**Screening crystals of space group P-3m1 for a target formation energy**

Among 12 crystals of space group P-3m1, one with a formation energy of -0.5487 eV/atom within 0.0800 eV/atom is sought. LDA calculations in VASP, one candidate at a time. Each candidate's volume per atom is already known from earlier calculations:

```
candidate   volume per atom (Å³)
ScAlCu2O4                  10.95
ReMo2O9                    13.31
Pt3Si2                     15.60
CdPt2Se3                   19.99
TiNbPb2Se6                 23.28
Zr2TiN3                    10.80
SnSiO4                     21.58
ScGaCu2O4                  11.43
ScInCu2O4                  12.75
Mg2CuO3                     9.02
Mg2CdO3                    10.22
ZnCu2SnO4                  12.64
```

Previous results for crystals of space group P-3m1 mostly pair a larger volume per atom with a higher formation energy, and candidates are chosen accordingly.

1. The first candidate, ReMo2O9, gives -2.1676 eV/atom.
2. Since the result falls short, the next pick has a larger volume per atom: SnSiO4 at 21.58 Å³, yielding -2.1270 eV/atom.
3. Below the target, so a larger volume per atom is tried next. TiNbPb2Se6, at 23.28 Å³, gives -0.5972 eV/atom.

Close enough to -0.5487 eV/atom, so this is the crystal sought.